Determination of the biaxial strain in the (001) plane at which WMo2TeO12 (I4mm) attains a specified minimum direct gap

For WMo2TeO12 (I4mm), the biaxial strain in the (001) plane is to be found at which the minimum direct gap equals 0.49 eV within 0.03 eV. Runs are made with PBE in VASP 6.6.1. No settings other than 0, +1, +2 and +3 % are available for runs.

The first run, at 0 %, gives 1.12 eV. The first run was made at an extreme of the available settings, and the value obtained was too high. Only the settings on one side therefore remain, and +1 % is taken next. It gives 0.92 eV. A straight line through the last two runs reaches the target at about +3.1 %. The nearest available setting, +3 %, gives 0.48 eV. Agreement with the target within the tolerance is reached, and the search is closed, three runs having been made.